**The share of Ti replaced by Zr at which BaTiO3 (cubic perovskite) reaches a chosen band gap**

The band gap of BaTiO3 (cubic perovskite) depends on the share of Ti replaced by Zr, and the task is to find the setting at which it equals 4.5 eV within 0.1 eV. All calculations use HSEsol in the unnamed code. The crystal structures were not relaxed with the method used for the properties but, in a preceding step, with PBEsol. Only the settings 0, 25, 50, 75 and 100 % are available for the runs.

The search begins at 75 %, where the result is 4.1 eV. This falls short of the target. To learn which way the setting has to go, a second run is made at 25 %, giving 3.5 eV. The change was in the wrong direction. Reversing it, a calculation at 100 % gives 4.7 eV. The closest result is that of 100 %, with 4.7 eV. It belongs to one of the two neighbouring settings 75 % and 100 %, whose results enclose the target of 4.5 eV without either falling within the tolerance. A straight line between them reaches the target at about 92 %.